Calculations with PBE, performed in VASP, are used to locate the share of As replaced by Sb at which Ga4In2As5P (Pm) has a mean nearest-neighbour distance of 2.61 Å, within 0.01 Å. Calculations are available only at the following settings: 0, 20, 60, 80 and 100 %.

Starting at 0 % gives a value of 2.48 Å. With the extreme setting of the first run giving too low a result, every remaining candidate lay on a single side of it. Of these, 60 % was tried next, and the calculation returned 2.56 Å.

A straight line through the previous two results meets the target at approximately 97 %. Running at the nearest available setting, 100 %, gives 2.62 Å. With this result inside the tolerance, the search is complete after three runs.